The question was at which strain along [1-100] under uniaxial stress the volume per atom of AgMo6S8 (R-3) reaches 18.593 Å³, to within 0.009 Å³. I've tried to answer it with PBE calculations in VASP. I should mention that I'm limited to -0.75, 0, +0.75 and +1.5 %, and runs at any other setting aren't possible.

The first run, at 0 %, gave 18.474 Å³.

Because stretching a crystal usually gives it more volume, a value that is too low tells you which side of the range to search. I therefore went to +0.75 % and got 18.534 Å³.

Fitting a straight line to the last two runs points to about +1.49 %. The run at +1.5 %, as close to that as the settings allow, gave 18.594 Å³.

That falls within the tolerance, so no further runs were needed.